We seek, among 15 crystals that contain cadmium, a crystal whose volume per atom equals 33.74 Å³ to within 0.90 Å³, calculating the volume per atom of each candidate in turn with VASP using r2SCAN+D3(BJ).

Each candidate's mean atomic mass, known from the outset, is collected in the table that follows.

```
candidate	mean atomic mass (u)
CdSe4S (Pmn2_1)	76.7
Li2MgCdF6 (P4/mmm)	26.5
Ga2CdAs2 (Cmmm)	80.3
CsCdCl3 (cubic perovskite)	70.3
LiCdH2 (P4/mmm)	30.3
ZnCdC2N4 (R-3m)	32.2
CdBr2 (R-3m)	90.7
Ga2CdSnO6 (P-3m1)	46.7
Cd2SeO (P-4m2)	79.9
CdGeBr6 (R3)	83.1
MgCdS2 (P3m1)	50.2
MgCdTe2 (R3m)	98.0
Mg3CdSe2S2 (Cmm2)	50.9
CdTe (zinc blende)	120.0
CsCdF3 (cubic perovskite)	60.5
```

Among crystals that contain cadmium, earlier results indicate that a higher mean atomic mass mostly goes together with a larger volume per atom, which served as a guide in selecting the next candidate.

The search starts with Ga2CdAs2, for which the calculation gives 20.17 Å³. The value lies below the target, which points to a candidate whose mean atomic mass is higher. For CdTe, with 120.0 u, the result is 34.69 Å³. As the result exceeds the target, the search turns to a crystal with a lower mean atomic mass, namely MgCdTe2 (98.0 u), and obtains 33.88 Å³. This value matches the target of 33.74 Å³ within the tolerance, so this crystal is the one sought.